Target: an ionisation energy of 8.2 eV, within 0.1 eV. Candidates: 15 films that contain germanium. Each is calculated with PBEsol in SIESTA 5.4.2, one at a time. Before these calculations, all structures had been relaxed with PBE.

The following table gives the band gap of every candidate. The values come from earlier calculations.

| candidate | crystal structure | film | band gap (eV) |
|---|---|---|---|
| AuGe2SbTe5(11-20) | P3m1 | 8.6 Å | 0.3 |
| Ge2Sn(11-20) | P3m1 | 4.3 Å, H-capped | 1.6 |
| ZrGeO4(100) | I-4m2 | 5.8 Å | 2.4 |
| SiGe3(11-20) | R3m | 6.0 Å, H-capped | 1.4 |
| SiGeO4(100) | P-42_1m | 8.7 Å | 2.6 |
| Si2GeN4(010) | P2_1/m | 7.5 Å | 0.9 |
| GeSn2Te2Se(11-20) | P3m1 | 6.5 Å | 0.6 |
| Si2Ge2SnC(100) | Imm2 | 3.8 Å | 0.8 |
| Ge3C(11-20) | P6_3mc | 3.7 Å | 0.2 |
| SnGeSiC(11-20) | R3m | 7.5 Å | 0.2 |
| BeGeAs2(11-20) | R3m | 3.9 Å | 1.0 |
| Al4GeO8(001) | C2/m | 22.9 Å | 1.8 |
| GeSnO4(010) | P2_1/c | 7.0 Å | 1.5 |
| Ge2SiN4(010) | P2_1/m | 7.6 Å | 0.8 |
| SiGeSn(010) | Cm | 6.3 Å, H-capped | 1.4 |

For films that contain germanium, a larger band gap mostly goes with a higher ionisation energy. The choice of candidate follows this. The first candidate is GeSn2Te2Se(11-20). Its ionisation energy comes out at 4.7 eV. Too low. Next is ZrGeO4(100), whose band gap is larger at 2.4 eV. The result is 6.4 eV. The result falls short of the target. We move to SiGeO4(100), with a larger band gap of 2.6 eV, and get 8.2 eV. This crystal matches the target. No further candidates are needed.